### Point defects in crystals that contain calcium: looking for a suitable defect formation energy

The question was which of 13 point defects in crystals that contain calcium has a defect formation energy of 2.7 eV, to within 0.3 eV. I calculated the defect formation energy for one candidate at a time with PBEsol in Quantum ESPRESSO 7.5. The table below gives the outward shift of the neighbours for each candidate, taken from earlier calculations.

| candidate | crystal structure | defect | mean outward shift of neighbours (Å) |
|---|---|---|---|
| BaCaGe2O6 | P4/mmm | Ba vacancy, cell of 39 atoms | 0.05 |
| CaPd2P2 | I4/mmm | P vacancy, cell of 24 atoms | 0.07 |
| Ca6SeSO4 | P-3m1 | Ca vacancy (next to 3 O and 3 S), cell of 35 atoms | 0.11 |
| CaMgO2 | R-3m | Mg vacancy, cell of 27 atoms | 0.20 |
| CaCdO2 | P4/mmm | O vacancy (next to 4 Ca and 2 Cd), cell of 31 atoms | 0.03 |
| CaTi2PbO6 | P4mm | Pb-on-Ti antisite (site 1 of 2), cell of 40 atoms | 0.13 |
| CaCuSb | P6_3/mmc | Ca vacancy, cell of 23 atoms | −0.03 |
| CaCo2P2 | I4/mmm | Ca vacancy, cell of 24 atoms | −0.01 |
| CaHfZnIr | F-43m | Ir-on-Zn antisite, cell of 32 atoms | −0.04 |
| CaMgNi4 | F-43m | Ni-on-Mg antisite, cell of 24 atoms | −0.03 |
| CaCdF4 | R-3m | F vacancy (next to 3 Ca and 1 Cd), cell of 23 atoms | 0.09 |
| Ba3CaRu2O9 | P-3m1 | Ru vacancy, cell of 29 atoms | 0.17 |
| CaSi2 | R-3m | Si vacancy (site 1 of 2), cell of 23 atoms | −0.43 |

Within point defects in crystals that contain calcium, earlier results point to a higher defect formation energy for those with a larger outward shift of the neighbours in most cases, so I used that as a guide.

1. The search began with the P vacancy in CaPd2P2, giving 2.0 eV.
2. Too low, so I moved to a crystal with a larger outward shift of the neighbours, namely the Ca vacancy in Ca6SeSO4 (0.11 Å), which gave 5.4 eV.
3. Going by a straight line through the last two results, the target should lie at an outward shift of the neighbours near 0.08 Å. I chose the F vacancy in CaCdF4 (0.09 Å), the closest of those not yet tried, and got 5.2 eV.

No luck, I'm sorry to say. The search is done, and whilst the results and the guiding rule suggest an outward shift of the neighbours somewhere from 0.07 Å to 0.09 Å, there isn't an untried candidate within those bounds. Of everything tested, the P vacancy in CaPd2P2 came nearest, at 2.0 eV.